I search 10 crystals that contain nitrogen for a basal-plane Drude plasma energy of 1.90 eV, allowing 0.10 eV. One candidate at a time, I compute the basal-plane Drude plasma energy with r2SCAN in the unnamed code.

Here is the volume per atom of each candidate as known from earlier calculations.

| candidate | structure | volume per atom (Å³) |
|---|---|---|
| Sc2HfN3 | P-3m1 | 11.433 |
| TiVN | P4/nmm | 10.977 |
| Sc2ZrN3 | P-3m1 | 11.594 |
| TiN | R3m | 9.594 |
| Ti3CN2 | P-3m1 | 9.694 |
| TiN | NiAs type | 9.818 |
| Hf3CN2 | P-3m1 | 11.913 |
| TiN | P6_3/mmc | 11.127 |
| Sc2TiN3 | P-3m1 | 10.630 |
| Zr3CN2 | P-3m1 | 12.415 |

Among crystals that contain nitrogen, a larger volume per atom has mostly gone with a higher basal-plane Drude plasma energy in earlier results, and this guides my choice. I begin with Ti3CN2 and get a basal-plane Drude plasma energy of 6.57 eV. The result is above the target. Next I try TiN (R3m), whose volume per atom is smaller (9.594 Å³), and obtain 1.86 eV. This crystal is the answer, and I need no further candidates.